Our task is to locate the biaxial strain in the plane normal to [001] that brings the energy above the undeformed crystal of MgS (rock salt) to 4.3 meV/atom, within 0.9 meV/atom, by means of r2SCAN calculations in the unnamed code. Calculations are available only at the following settings: -3, -2.5, -2, -1.5, -1 and -0.5 %.

Starting at -1 %, we obtain 1.9 meV/atom. As the value found so far is too low and the energy rises as the crystal is deformed further, the search continues with -2 %. The result at this setting is 8.1 meV/atom. The target lies between the results at -2 % and -1 %. We therefore try -1.5 %, which lies between them, and obtain 4.5 meV/atom. The result is within the tolerance, so the target of 4.3 meV/atom is met and no further runs are needed.

We now collect the runs described above in a single table, keeping the order in which they were made.

```
strain (%)  energy above the undeformed crystal (meV/atom)
-1                                                     1.9
-2                                                     8.1
-1.5                                                   4.5
```